Suppose we need a mean nearest-neighbour distance of 2.55 Å, within 0.03 Å, and have 12 crystals of two elements to choose from. Using SevenNet-0 in SevenNet 0.13.0, we calculate the mean nearest-neighbour distance of one candidate after another. The mean atomic mass of every candidate is already known:

\begin{tabular}{lrr}
\hline
candidate & structure & mean atomic mass (u) \\
\hline
SrSe & rock salt & 83.3 \\
PdAs2 & Pa-3 & 85.4 \\
MnB & Pnma & 32.9 \\
TiNi & Pmma & 53.3 \\
AlNi & P2\_13 & 42.8 \\
SnC & zinc blende & 65.4 \\
Al2Ni & P2\_1/m & 37.6 \\
Si7Ge3 & Cm & 41.4 \\
Mg2Au3 & P-3m1 & 127.9 \\
YP & rock salt & 59.9 \\
Ir3Ru & Imm2 & 169.4 \\
ZnCu & CsCl type & 64.5 \\
\hline
\end{tabular}

For crystals of two elements, earlier results suggest that the mean nearest-neighbour distance is mostly larger when the mean atomic mass is higher. We let this guide the search. The calculation for Si7Ge3, the first candidate, gives 2.38 Å. This lies below the target. A crystal with a higher mean atomic mass comes next, namely ZnCu (64.5 u), and the result is 2.56 Å. This crystal meets the target within the tolerance, and the search ends after two runs.